I want to find, among 10 crystals that contain hafnium, one with a volume per atom of 14.513 Å³ within 0.200 Å³. Each candidate is calculated separately with PBEsol in VASP 6.6.1. Below is the mean atomic mass of every candidate, known before the search.

| candidate | structure | mean atomic mass (u) |
|---|---|---|
| Zr2HfTi2N5 | R-3m | 52.67 |
| ZrHfO4 | Pca2_1 | 55.62 |
| HfPdSi | half-Heusler | 104.33 |
| SrHfTiSnO6 | Pmm2 | 52.87 |
| HfTi3O8 | P2 | 37.51 |
| HfTaV2Si4 | Pmmm | 71.71 |
| Hf2Ta3O10 | C2/m | 70.65 |
| ZrHf3O8 | P2/m | 62.89 |
| CaHfCu7Hg3 | Pm | 105.43 |
| HfGe3O8 | Cmmm | 43.70 |

Among crystals that contain hafnium, a higher mean atomic mass has mostly gone with a larger volume per atom in earlier results, and this guides my choice. I begin with HfPdSi and get a volume per atom of 17.988 Å³. The value is too high, so the next candidate is HfTaV2Si4, with a lower mean atomic mass of 71.71 u. It yields 14.491 Å³. This crystal is the answer, and I need no further candidates.